### Finding the strain along [110] under uniaxial stress that gives ScN (rock salt) a target density

This search asks which strain along [110] under uniaxial stress gives ScN (rock salt) a density of 4.46 g/cm³, within 0.01 g/cm³. The calculations are done with PBEsol in ABINIT. Runs can be done at -3.6, -2.4, -1.2 and 0 %, but not at any setting in between or beyond.

Our starting point is 0 %, which gives 4.40 g/cm³.

The value we have is too low, and we know that stretching a crystal usually lowers its density. That points us to -2.4 %. This run gives 4.46 g/cm³. This lies within the tolerance, and we stop here after two runs.